### Finding the biaxial strain in the (0001) plane that gives ZrTi2Ta2VC6 (P3m1) a desired volume per atom

We want to find the biaxial strain in the (0001) plane at which ZrTi2Ta2VC6 (P3m1) has a volume per atom of 10.09 Å³, to within 0.02 Å³, using PET-OMAD-S calculations in UPET 0.3.1. Calculations are available only at the following settings: -3, -2, -1 and 0 %.

Starting at 0 %, the result is 10.49 Å³. The value so far is too high. Since stretching a crystal usually gives it more volume, the next setting to try is −2 %, which gives 10.22 Å³. A straight line through the last two runs reaches the target at about −3.0 %. The nearest available setting is −3 %, which gives 10.09 Å³. This is close enough to 10.09 Å³ to end the search, which took three runs in total.